**Selecting from crystals of four elements by effective electron mass**

Target: an effective electron mass of 0.26 mₑ, within 0.02 mₑ, among 13 crystals of four elements. Candidates are run one by one with optB88-vdW in CP2K. All crystal structures had first been relaxed with PBE. Earlier calculations give the following band gap for the candidates.

<table>
<tr><th>candidate</th><th>structure</th><th>band gap (eV)</th></tr>
<tr><td>MgZn3Si4N8</td><td>P1</td><td>3.361</td></tr>
<tr><td>Al2GaInO6</td><td>R3</td><td>2.882</td></tr>
<tr><td>ScGaBN3</td><td>P3m1</td><td>2.344</td></tr>
<tr><td>LuAlCdC2</td><td>P-4m2</td><td>0.825</td></tr>
<tr><td>Al4In3As2P5</td><td>Cm</td><td>1.073</td></tr>
<tr><td>LaLuAl2O6</td><td>R3</td><td>5.278</td></tr>
<tr><td>Ba2ZrSnO6</td><td>Fm-3m</td><td>3.820</td></tr>
<tr><td>Ba2TiSnO6</td><td>P4/mmm</td><td>1.991</td></tr>
<tr><td>KLiTe2H2</td><td>Pm</td><td>2.194</td></tr>
<tr><td>LuZnAlC2</td><td>P-4m2</td><td>0.675</td></tr>
<tr><td>Mg3ZnSi4N8</td><td>P1</td><td>3.671</td></tr>
<tr><td>Zn4Cd4SeS7</td><td>P3m1</td><td>1.032</td></tr>
<tr><td>AlGaPN</td><td>I2_12_12_1</td><td>1.764</td></tr>
</table>

Guide for crystals of four elements, from earlier results: a larger band gap mostly comes with a larger effective electron mass. The search starts with Zn4Cd4SeS7, which gives 0.12 mₑ. The result falls short, so the search moves to a larger band gap: AlGaPN (1.764 eV) yields 0.20 mₑ. The last two results, on a straight line, call for a band gap near 2.313 eV. ScGaBN3 comes closest with 2.344 eV and gives 0.26 mₑ. This is the crystal that was sought, and the search ends.